Which of 12 crystals of space group I-42d has an effective electron mass of 0.060 mₑ, within 0.010 mₑ? The effective electron mass is calculated for one candidate at a time, with GLLB-SC in GPAW. The geometries were taken from an earlier relaxation with r2SCAN.

Earlier calculations provide the minimum direct gap of every candidate. The values are shown below.

```
candidate  minimum direct gap (eV)
LiGaTe2                      2.883
Ga2GeS                       1.439
SnS2                         3.578
NaGaTe2                      2.789
Si2GeC                       1.042
GaAgTe2                      0.805
AlInAs2                      1.630
AlInP2                       2.904
GaAgSe2                      1.112
MgGeAs2                      1.612
AgGaS2                       2.305
InAlSb2                      1.209
```

Earlier results for crystals of space group I-42d show that those with a larger minimum direct gap mostly have a larger effective electron mass. This was used to guide the choice of candidates.

1. MgGeAs2 is calculated first. An effective electron mass of 0.110 mₑ is obtained.
2. The last value lies above the target. Moving to a smaller minimum direct gap, Ga2GeS (1.439 eV) is calculated, and 0.084 mₑ is obtained.
3. A straight line through the last two results puts the target at a minimum direct gap of about 1.279 eV. Of the remaining candidates, InAlSb2 comes closest (1.209 eV), and it gives 0.059 mₑ.

The target of 0.060 mₑ is matched within the tolerance by this crystal, and the search was closed after three runs.